Candidates: 11 point defects in crystals that contain molybdenum. Wanted: a change in volume per atom of -1.10 %, tolerance 0.10 %. The change in volume per atom is computed candidate by candidate with CHGNet 0.3.0+D3(BJ) in the chgnet package.

For each candidate, the distance to the site's neighbours is already known from earlier calculations. The values are:

| candidate | crystal structure | defect | mean distance to neighbours (Å) |
|---|---|---|---|
| W3MoSe8 | Pmm2 | 12.5% Br | 2.62 |
| WMoS4 | P-6m2 | 6.25% Cl | 2.49 |
| WMo3S8 | Cm | Sc-doped, cell of 48 atoms | 2.50 |
| WMoSe3S | P3m1 | V-doped, cell of 24 atoms | 2.49 |
| Mo2TeSe3 | P3m1 | Bi-doped, cell of 24 atoms | 2.77 |
| Mo2TeSeS2 | P3m1 | Bi-doped, cell of 24 atoms | 2.98 |
| WMoSeS3 | P3m1 | N-doped, cell of 36 atoms | 2.07 |
| W3MoSeS7 | P3m1 | 14.3% Sb | 2.79 |
| Mo4Se5S3 | Cm | 10% P | 2.42 |
| Mo2SeS3 | Imm2 | Fe-doped, cell of 24 atoms | 2.41 |
| Mo2Se3S | P3m1 | As-doped, cell of 24 atoms | 2.51 |

Among point defects in crystals that contain molybdenum, a larger distance to the site's neighbours mostly goes with a larger change in volume per atom. This is known from earlier results. The search uses it to pick candidates.

1. First: Sc-doped WMo3S8. Result: 0.97 %.
2. The value is too high, so the search moves to a smaller distance to the site's neighbours. N-doped WMoSeS3 has 2.07 Å, and its result is -1.13 %.

This crystal fits. The search is complete after two runs.